The task is to find, among 10 crystals of space group Cm, a crystal with a mean nearest-neighbour distance of 2.439 Å. The tolerance is 0.040 Å. The calculations use PBE+D3(BJ) in VASP, one candidate at a time. The table below lists the mean atomic mass of each candidate. These values are already known.

| candidate | mean atomic mass (u) |
|---|---|
| Hf2Se3S | 104.3 |
| ScB2N3 | 18.1 |
| Ga2In4Se3S3 | 77.7 |
| Sb3AsSe6 | 91.4 |
| AsPN2Cl4 | 34.5 |
| SbPN2Cl4 | 40.3 |
| MgPbBr2Cl2 | 77.0 |
| Be5CdO6 | 21.1 |
| BiPN2Cl4 | 51.2 |
| Ga5InSe6 | 78.1 |

Among crystals of space group Cm, a higher mean atomic mass mostly goes with a larger mean nearest-neighbour distance. Earlier results show this. We use it to choose the next candidate.

The first crystal tried is ScB2N3. The result is 1.578 Å. This is below the target. A higher mean atomic mass should help. MgPbBr2Cl2 has a mean atomic mass of 77.0 u, and its result is 2.646 Å. This is above the target. A lower mean atomic mass should help. BiPN2Cl4 has a mean atomic mass of 51.2 u, and its result is 1.978 Å. The closest result of the search was 2.646 Å, found for MgPbBr2Cl2. By the guiding rule and the values obtained, the wanted mean atomic mass lies between 51.2 u and 77.0 u. None of the untried candidates reaches that range. The search ends at this point.